Goal: a band gap of 2.64 eV ± 0.09 eV among 11 crystals that contain germanium. Candidates are calculated one by one (SCAN, VASP). The geometries come from an earlier relaxation with r2SCAN. Known mean atomic mass of each candidate:

| candidate | structure | mean atomic mass (u) |
|---|---|---|
| Pd4Ir4Si7Ge | Pm | 91.5 |
| Si4Ge | I-4m2 | 37.0 |
| GeO2 | rutile | 34.9 |
| TiGeO4 | P-4m2 | 30.7 |
| HfSiGe4N8 | R3m | 43.5 |
| VWGe4 | C2/m | 87.6 |
| Si9Ge | R3m | 32.5 |
| MoSiGe | Fdd2 | 65.6 |
| GeO | Cmce | 44.3 |
| ZrGe2O6 | Immm | 36.9 |
| Si3Ge3Pb2C2 | R3m | 74.1 |

In earlier results for crystals that contain germanium, mean atomic masses and band gaps mostly move in opposite directions, a higher mean atomic mass going with a smaller band gap. This guides the choice.

Start with HfSiGe4N8: 2.27 eV. Below the target, so a lower mean atomic mass is needed: GeO2, at 34.9 u, gives 2.26 eV. The result for GeO2 moved away from the target, against the rule of thumb, so mean atomic mass is not all that counts. The search continues. We are below the target and move to a lower mean atomic mass: TiGeO4, at 30.7 u, yields 2.62 eV. This crystal is therefore the answer, found after three runs.